Finding a suitable density among crystals with the half-Heusler structure

We ask which of 12 crystals with the half-Heusler structure has a density of 2.47 g/cm³, within 0.20 g/cm³. The density is calculated with r2SCAN in VASP 6.6.1, one candidate at a time.

The following table gives the mean atomic mass, already available for all candidates.

| candidate | mean atomic mass (u) |
|---|---|
| VWSi | 87.62 |
| HfNiSi | 88.42 |
| KCuO | 39.55 |
| VIrSi | 90.42 |
| LiPtSi | 76.70 |
| PtIrSi | 138.46 |
| CeTeO | 94.57 |
| LiAgO | 43.60 |
| TiRhSb | 90.85 |
| LiAlC | 15.31 |
| NaAgO | 48.95 |
| KAgO | 54.32 |

The choice of candidates is guided by earlier results for crystals with the half-Heusler structure, in which a higher mean atomic mass usually came with a higher density.

1. The search starts with KAgO, whose density is found to be 4.96 g/cm³.
2. Being above the target, this result leads us to KCuO, which has a lower mean atomic mass of 39.55 u. The calculation returns 4.09 g/cm³.
3. As the value is too high, the next candidate should have a lower mean atomic mass. For LiAlC, with 15.31 u, the calculation gives 2.60 g/cm³.

Since this result falls within the tolerance, this is the crystal that was sought, found after three runs.